At which biaxial strain in the (0001) plane does the minimum direct gap of GaInP2 (R3m) reach 0.40 eV, within 0.01 eV? Calculations with PBEsol in Quantum ESPRESSO are used to answer this question. The atomic positions and cell shapes come from a prior relaxation at the PBE level. Within this study, a crystal can be computed at -0.75, 0, +0.75 and +1.5 % only.

The search begins at 0 %, where the result is 0.45 eV. Too high, then, though one run cannot tell which way to adjust. A second run at +0.75 % produces 0.42 eV. A straight line through the previous two results meets the target at approximately +1.25 %. Running at the nearest available setting, +1.5 %, gives 0.39 eV. This meets the target within the tolerance, and three runs were needed in all.